Which of these 10 films that contain bismuth has a minimum direct gap of 2.146 eV, within 0.060 eV? To find out, we calculate the minimum direct gap candidate by candidate, with PBEsol in the unnamed code.

The following table gives the mean nearest-neighbour distance for each candidate, as obtained in earlier calculations.

| candidate | crystal structure | film | mean nearest-neighbour distance (Å) |
|---|---|---|---|
| NaBiO3(11-20) | R-3 | 8.4 Å | 2.12 |
| KBiS2(11-20) | R-3m | 8.2 Å | 2.71 |
| Ga4CdBi4S(010) | R3m | 6.6 Å | 2.62 |
| Sr2ScBiO6(11-20) | R-3 | 8.7 Å | 2.10 |
| Bi2TeO2(101) | I4/mmm | 11.4 Å | 2.40 |
| CuBiS2(100) | Pnma | 9.2 Å | 2.36 |
| In2Ag3BiO6(010) | C2/m | 15.3 Å | 2.09 |
| GaBiTeO6(11-20) | P312 | 10.4 Å | 1.95 |
| LaBiO4(001) | C2/c | 6.2 Å | 2.14 |
| In5Bi2P3(100) | I-4m2 | 4.4 Å | 2.57 |

Among films that contain bismuth, a larger mean nearest-neighbour distance has mostly gone together with a smaller minimum direct gap in earlier results. This helps us decide which candidate to try next.

We start the search with Bi2TeO2(101) and obtain 0.689 eV. Since the value is too low, the next candidate should have a smaller mean nearest-neighbour distance. We take GaBiTeO6(11-20), with 1.95 Å, which gives 2.146 eV. This is close enough to the target, so we have found the crystal in question.